Matching a target elastic constant C44 among elemental crystals

The search looked for an elastic constant C44 of 63.8 GPa, within 5.0 GPa, among 10 elemental crystals. Each candidate was calculated in turn in VASP at the optB86b-vdW level. Earlier calculations had given the volume per atom for each candidate, listed in the table below.

```json
[
  {"candidate": "In", "structure": "bcc", "volume per atom (Å³)": 26.8},
  {"candidate": "W", "structure": "bcc", "volume per atom (Å³)": 15.8},
  {"candidate": "Ge", "structure": "P6_3/mmc", "volume per atom (Å³)": 23.9},
  {"candidate": "Ag", "structure": "bcc", "volume per atom (Å³)": 17.2},
  {"candidate": "Co", "structure": "fcc", "volume per atom (Å³)": 10.6},
  {"candidate": "Au", "structure": "fcc", "volume per atom (Å³)": 17.5},
  {"candidate": "Ni", "structure": "fcc", "volume per atom (Å³)": 10.6},
  {"candidate": "Ti", "structure": "fcc", "volume per atom (Å³)": 16.9},
  {"candidate": "Au", "structure": "bcc", "volume per atom (Å³)": 17.5},
  {"candidate": "Nb", "structure": "bcc", "volume per atom (Å³)": 18.0}
]
```

The search was guided by a trend seen earlier for elemental crystals: where the volume per atom was larger, the elastic constant C44 was mostly lower.

The first candidate was Ni, whose elastic constant C44 came out as 135.1 GPa. Since the value exceeded the target, the next candidate was Ag, with a larger volume per atom of 17.2 Å³. Its result was 63.0 GPa. The search ended with Ag, whose result of 63.0 GPa met the target of 63.8 GPa. In total, two runs were made.